Which of 12 crystals of space group Imm2 has a volume per atom of 9.82 Å³, within 0.70 Å³? The volume per atom is calculated for one candidate at a time with PBEsol in Quantum ESPRESSO 7.5.

The mean atomic mass of each candidate is already known and is listed below.

| candidate | mean atomic mass (u) |
|---|---|
| Al2NiCu | 44.1 |
| SrSi6N8 | 24.5 |
| GaIn2Sb2As | 103.0 |
| Ti2NbCN2 | 38.1 |
| ZrAu7Pt | 185.0 |
| Au2GeS3 | 93.8 |
| MgZnAl2Ga2O8 | 29.4 |
| Al3Ga2Sb4As | 78.2 |
| ZrTiPb2O6 | 64.9 |
| Al2In5SbAs6 | 85.7 |
| TaNbP2 | 84.0 |
| Zr2HfTiO8 | 44.7 |

Earlier results for crystals of space group Imm2 show that those with a higher mean atomic mass mostly have a larger volume per atom. This guides the choice of candidate.

1. For ZrAu7Pt, the first candidate, the volume per atom comes out at 17.13 Å³.
2. The result exceeds the target. The next candidate is therefore Au2GeS3, whose mean atomic mass is lower at 93.8 u, and it yields 21.40 Å³.
3. Au2GeS3 does not follow the expected tendency: its result moves away from the target, so factors other than the mean atomic mass play a part. With the result above the target, MgZnAl2Ga2O8 follows, having a mean atomic mass of 29.4 u, which is lower. Its result is 9.96 Å³.

That result is within the tolerance, and this crystal is therefore the one sought.